Looking through crystals of three elements for the right mean nearest-neighbour distance

The task is to find which of 13 crystals of three elements has a mean nearest-neighbour distance of 1.824 Å, within 0.040 Å. We shall calculate the mean nearest-neighbour distance with PET-OMat-S in UPET 0.3.1, taking one candidate after another. For every candidate we already know the mean atomic mass, as shown in the following table.

\begin{tabular}{lrr}
\hline
candidate & structure & mean atomic mass (u) \\
\hline
TaRuN2 & P-6m2 & 77.51 \\
CsRbI8 & Pc & 123.36 \\
Zn3Ga2Pt3 & Pm & 115.10 \\
WSiN2 & P3m1 & 59.98 \\
MnCo2Ni & Pmma & 57.87 \\
ScPt2Sn & Heusler & 138.46 \\
CaSiGe & P3m1 & 46.93 \\
LaYO3 & Cm & 55.16 \\
CaGeN2 & I-42d & 35.18 \\
CuPtTe2 & P4/mmm & 128.46 \\
Zr2VC3 & Immm & 44.90 \\
ZnBe4Cu & F-43m & 27.50 \\
TiVO4 & Cm & 27.13 \\
\hline
\end{tabular}

For crystals of three elements, earlier results suggest that the mean nearest-neighbour distance is mostly larger where the mean atomic mass is higher. This is our guide in choosing the next candidate.

The search starts with CuPtTe2, for which we obtain 2.763 Å.

The result is above the target, so the next candidate should have a lower mean atomic mass. We choose CaGeN2, with 35.18 u, and get 2.023 Å.

We are above the target, so we go to TiVO4, whose mean atomic mass is lower at 27.13 u. This gives 1.839 Å.

This is within the tolerance, so this crystal is the one we were looking for.